For ScAlIn2O6 (R3), the biaxial strain in the (0001) plane giving a volume per atom of 11.76 Å³ (within 0.03 Å³) is determined by MACE-MPA-0+D3(BJ) calculations in MACE. Results can be obtained for -2.4, -1.2, 0, +1.2 and +2.4 %, but not for intermediate or other settings.

The run at 0 % comes first and gives 11.45 Å³.

As the value is too low and stretching a crystal usually gives it more volume, the next run uses +2.4 %. The result is 11.76 Å³.

This satisfies the target within tolerance, and the search ends.